## Finding the share of Zn replaced by Mg that gives Zn2GeSnN4 (Pc) a target Debye temperature

Using UPET with PET-OMat-S, we search for the share of Zn replaced by Mg at which Zn2GeSnN4 (Pc) has a Debye temperature of 507.45 K, to within 2.00 K. Runs can be done at 25, 50, 75 and 100 %, but not at any setting in between or beyond.

The search begins at 50 %, with a result of 522.82 K. Since the result is too high and the direction is not yet known, we make a second run at 100 %. The result is 552.92 K. A straight line through the last two runs reaches the target at about 24 %. The nearest available setting is 25 %, which gives 507.87 K. That is close enough to the target of 507.45 K, so the search ends after three runs.